Here we look for a pressure that brings the minimum direct gap of AlGaInN3 (P3m1) to 0.984 eV. The tolerance is 0.006 eV. The runs use AM05 in SIESTA 5.4.2. The structures used here come from an earlier relaxation with PBE. Keep the available settings in mind. They are 0, 1.5, 3 and 6 GPa, and nothing in between.

First run: at 0 GPa, we get 0.867 eV. The first run sat at one end of the settings, and the value was too low. There is nowhere to go but the other way. So the next run uses 3 GPa, which gives 0.930 eV. A straight line through the last two points meets the target at roughly 5.6 GPa. So we try 6 GPa next. The result is 0.988 eV. This is close enough to the target of 0.984 eV, and we stop after three runs.